### A crystal with a specified electron affinity from among films with (110) faces

We sought which of 13 films with (110) faces has an electron affinity of 0.97 eV, within 0.10 eV, calculating the electron affinity one candidate at a time with PBE0@PBE in GPAW 26.7.0. Structural relaxation preceded these calculations and was done with PBE. Table entries below give the band gap of each candidate as known from earlier calculations.

| candidate | crystal structure | film | band gap (eV) |
|---|---|---|---|
| Pb6Te2SeS3(110) | P2/m | 7.6 Å | 1.9 |
| SrS(110) | rock salt | 8.6 Å | 3.9 |
| Y2Si2O7(110) | C2/m | 5.4 Å | 6.1 |
| C(110) | diamond | 12.6 Å, H-capped | 3.4 |
| KCl(110) | – | 11 Å, K at the surface | 6.3 |
| SiC(110) | zinc blende | 4.7 Å, H-capped | 4.4 |
| LaNO4(110) | I4_1/amd | 10.0 Å | 6.1 |
| NaCl(110) | rock salt | 10.1 Å | 6.3 |
| Al3PN2(110) | Cmc2_1 | 5.0 Å | 3.5 |
| Rb2BrCl(110) | P4/mmm | 8.7 Å | 5.7 |
| AlP(110) | zinc blende | 5.8 Å | 1.8 |
| Na2LiGaAs2(110) | Cmce | 4.6 Å | 2.1 |
| LiPS3(110) | C2/m | 5.6 Å | 4.0 |

The choice among the candidates is guided by earlier results for films with (110) faces, in which a larger band gap mostly came with a smaller electron affinity.

Calculated first, Y2Si2O7(110) has an electron affinity of 1.70 eV.

With the result above the target, we turned to KCl(110), whose band gap of 6.3 eV is larger, and found 0.91 eV.

As this value agrees with 0.97 eV within the tolerance, this is the crystal sought, and the search ends here.